**Screening crystals that contain sulfur for a chosen formation energy**

The question here is which of 14 crystals that contain sulfur has a formation energy of -0.2401 eV/atom, within 0.0200 eV/atom. We calculate the formation energy one candidate at a time with PET-OMat-S+D3(BJ) in UPET 0.3.1.

Here is the volume per atom for each candidate, known from earlier calculations:

```
candidate            volume per atom (Å³)
ZnCd3Se2S2 (Pmm2)                   25.30
SnSeS (Cm)                          24.27
Sn2SeS3 (P-3m1)                     23.58
ZnCd5SeS5 (Cm)                      24.72
Hf3TiS8 (P2/m)                      20.75
Na4Se5S (Cm)                        23.16
TaAgS3 (Pnma)                       21.50
Co2SbAsS2 (P2_1)                    15.02
Zn3Hg3Te5S (P3m1)                   30.06
ScInB2S6 (R-3)                      19.00
Bi6Te3Se2S4 (Cm)                    28.78
Al3Se2S (Cm)                        23.55
ZrHfSn2Se4S4 (C2/m)                 23.78
Bi2TeSeS (C2/m)                     29.14
```

To choose the next candidate, we lean on earlier results for crystals that contain sulfur, which show that those with a larger volume per atom mostly have a higher formation energy.

First up is TaAgS3, with a formation energy of -0.7150 eV/atom. With the value below the target, Bi6Te3Se2S4 is tried next for its larger volume per atom of 28.78 Å³. The result is -0.3225 eV/atom. As the result falls short of the target, Zn3Hg3Te5S, with a larger volume per atom of 30.06 Å³, is calculated next and gives -0.2302 eV/atom. This result is close enough to -0.2401 eV/atom, which makes it the crystal we were after.